Screening crystals that contain phosphorus for a target Young's modulus

Question: which of 10 crystals that contain phosphorus has a Young's modulus of 79.1 GPa, within 0.6 GPa? The Young's modulus is calculated for one candidate at a time with GFN1-xTB in tblite 0.8.0. Earlier calculations give the volume per atom for every candidate, as listed below.

```
candidate          volume per atom (Å³)
Al5As3P2 (Imm2)                    21.5
Al3Ga2As3P2 (R3m)                  22.2
Al4SbAs2P (P-42m)                  22.4
Al3Ga2As4P (R3m)                   22.3
AlGa2In3P6 (P3m1)                  24.0
Ga7As5P2 (R3m)                     23.5
Ga5SbAs3P (Cm)                     24.6
Al5Ga3As4P4 (Cm)                   23.4
Al5SbP4 (I-4)                      21.9
AlInP2 (P-4m2)                     23.7
```

Earlier results for crystals that contain phosphorus show that those with a larger volume per atom mostly have a lower Young's modulus. This guides the choice of candidates.

A first calculation for Ga5SbAs3P returns 76.1 GPa. Next, AlGa2In3P6, picked for its smaller volume per atom of 24.0 Å³ because the last value was too low. It returns 79.6 GPa. Since this crystal fits, the search stops after two runs.